This search examines 10 films that contain indium for an ionisation energy of 6.4 eV, with a tolerance of 0.1 eV. Each candidate is calculated individually with PBEsol, using Quantum ESPRESSO.

Earlier calculations provide the mean nearest-neighbour distance for every candidate, as given in the following table.

```
candidate        crystal structure                   film  mean nearest-neighbour distance (Å)
LiInO2(110)               I4_1/amd                  7.7 Å                                2.031
Al2In3P5(100)                I-4m2                  8.1 Å                                2.431
InTe(101)                   I4/mcm                  8.1 Å                                2.870
GaInSb2(100)                Pmn2_1                  8.9 Å                                2.677
In2PN(11-20)                   R3m                  3.8 Å                                2.176
Ga2InN3(100)                Cmc2_1                  5.0 Å                                1.903
Y2ScInN4(11-20)                R3m                  6.7 Å                                2.157
AlGaInN3(100)                 C2/m                  7.5 Å                                2.008
GaInBi2(11-20)                P3m1                  4.6 Å                                2.746
YInP2(110)                       –  8 Å, Y at the surface                                2.613
```

The choice of candidates is guided by earlier results for films that contain indium, in which a larger mean nearest-neighbour distance mostly accompanies a lower ionisation energy. For GaInBi2(11-20), the first candidate, the ionisation energy comes out as 4.6 eV. The value is below the target. A smaller mean nearest-neighbour distance is therefore sought, and AlGaInN3(100) (2.008 Å) is calculated next, giving 6.3 eV. Accordingly, this is the crystal sought, and the search is concluded.